Which of 12 crystals of space group Fm-3m that contain zirconium has a maximum zone-centre phonon frequency without LO shift of 228.80 cm⁻¹, within 20.00 cm⁻¹? We calculate the maximum zone-centre phonon frequency without LO shift with MACE-MPA-0 in MACE, one candidate at a time. The following table collects the bulk modulus of each candidate from earlier calculations.

```
candidate,bulk modulus (GPa)
Mg7Zr,42.10
Sr2ZrPbO6,138.47
ZrNbPb2O6,157.48
BaSrZr2O6,153.13
NaZr2BiO6,162.09
ZrTaPb2O6,152.41
Ba2ZrRuO6,161.96
Ba2ZrTiO6,154.28
NaNdZr2O6,167.68
Ba2ZrPbO6,129.79
SrCaZr2O6,159.22
Zr6AlSnC2,129.97
```

Earlier results tell us something helpful about crystals of space group Fm-3m that contain zirconium: those with a higher bulk modulus mostly have a higher maximum zone-centre phonon frequency without LO shift. We let this guide the search.

The first candidate is Zr6AlSnC2, and its maximum zone-centre phonon frequency without LO shift comes out as 409.77 cm⁻¹. To bring the value down toward the target, we try Ba2ZrPbO6, with a lower bulk modulus of 129.79 GPa. The result is 711.79 cm⁻¹. With Ba2ZrPbO6, the search moved away from the target despite the rule of thumb. The bulk modulus does not decide everything, and we continue. To bring the value down toward the target, we try Mg7Zr, with a lower bulk modulus of 42.10 GPa. The result is 235.26 cm⁻¹. We are now close enough to the target of 228.80 cm⁻¹, and this crystal is the one we wanted.